To find the share of As replaced by Sb at which GaAs (zinc blende) has a transverse speed of sound of 2.38 km/s (within 0.02 km/s), calculations were run with PBEsol using VASP 6.6.1. The data set contains runs for 0, 25, 50, 75 and 100 %, and for no other settings.

The first run, at 50 %, gives 2.54 km/s.

Since the value is too high and the direction is not yet known, a second run is made at 100 %. The result is 2.34 km/s.

Since the results at 50 % and 100 % lie on either side of the target, a run is made at 75 % in between. The result is 2.44 km/s.

No setting meets the tolerance. The target of 2.38 km/s lies between the results for 75 % and 100 %, which are neighbouring settings, but neither result is close enough. The closest is 100 %, with 2.34 km/s. A straight line between the two results reaches 2.38 km/s at about 90 %.